### Matching a set ionisation energy within films with (100) faces

Using PBE+D3(BJ) in GPAW 26.7.0, the ionisation energy is calculated candidate by candidate until one of the 10 films with (100) faces comes within 0.100 eV of 7.198 eV. For the crystal structures, a prior relaxation with PBEsol was used. The table below lists the band gap of each candidate, taken from earlier calculations.

| candidate | crystal structure | film | band gap (eV) |
|---|---|---|---|
| Al5AsP4(100) | I-4 | 4.4 Å | 0.177 |
| MgSiO3(100) | C2/m | 20.7 Å | 3.370 |
| MgPbO2(100) | P4/nmm | 8.0 Å | 1.791 |
| GaInO3(100) | C2/m | 19.1 Å | 1.694 |
| Sb2PClO(100) | P4/nmm | 3.9 Å | 0.810 |
| SnO2(100) | rutile | 7.2 Å | 1.576 |
| Mg4ZnO5(100) | – | 13 Å, Mg at the surface | 0.222 |
| GeSnO4(100) | P-42_1m | 4.6 Å | 2.497 |
| Ga2O3(100) | C2/m | 6.0 Å | 2.237 |
| Al2InAsP2(100) | Imm2 | 6.0 Å | 0.493 |

Guided by earlier results for films with (100) faces, the search assumes that a larger band gap mostly means a higher ionisation energy.

The search begins with GeSnO4(100), which gives 8.213 eV.

That is too high, so a crystal with a smaller band gap comes next: GaInO3(100), with 1.694 eV. It gives 6.709 eV.

A straight line through the last two results puts the target at a band gap of about 1.955 eV. Of the remaining candidates, MgPbO2(100) comes nearest (1.791 eV), and it gives 4.827 eV.

The result for MgPbO2(100) moved away from the target, against the rule of thumb, so band gap is not all that counts. The search goes on. Since the value is below the target, a candidate with a larger band gap is chosen: Ga2O3(100), at 2.237 eV. Its result is 7.173 eV.

Here the search is complete. This is the crystal that matches 7.198 eV.